**Minimum direct gap across crystals that contain hafnium**

The question is which of 11 crystals that contain hafnium has a minimum direct gap of 2.6 eV, within 0.1 eV. I calculated the minimum direct gap for one candidate at a time, with PBEsol in VASP. The formation energy of every candidate is already known from earlier calculations. I have listed them below.

```
candidate              formation energy (eV/atom)
HfSn3O8 (I-42m)                            -2.144
ZrHfTi2S8 (Pm)                             -1.407
NaLuHf2O6 (Pmm2)                           -3.271
ZrHf2TiO8 (P-42m)                          -3.498
HfNiGe (half-Heusler)                      -0.805
ZrHfGe2O8 (I-4)                            -2.720
HfAg2MoO6 (R-3)                            -1.861
Hf2N2O (C2/m)                              -2.340
Hf2SiN4 (I-42d)                            -1.541
Mg3Hf2O7 (Cmc2_1)                          -3.157
Hf3TiO8 (I-42m)                            -3.519
```

Earlier results for crystals that contain hafnium show that those with a higher formation energy mostly have a smaller minimum direct gap. I used that to choose among the candidates.

1. HfAg2MoO6 came first. Its minimum direct gap is 1.0 eV.
2. That is too low. So the next candidate has a lower formation energy: Mg3Hf2O7, at -3.157 eV/atom. It gives 4.5 eV.
3. The linear estimate from the last two results points to a formation energy near -2.453 eV/atom. The closest remaining candidate is Hf2N2O, with -2.340 eV/atom. Its result is 2.2 eV.
4. Joining the last two results with a straight line, the target falls at a formation energy of about -2.482 eV/atom. Of the remaining crystals, ZrHfGe2O8 is closest, at -2.720 eV/atom. It gives 4.1 eV.

I stopped the search after four runs without a match. We were aiming for 2.6 eV. The results and the search rule put the wanted formation energy between -2.720 eV/atom and -2.340 eV/atom. No candidate left untried has a formation energy in that window. The closest was Hf2N2O, with 2.2 eV.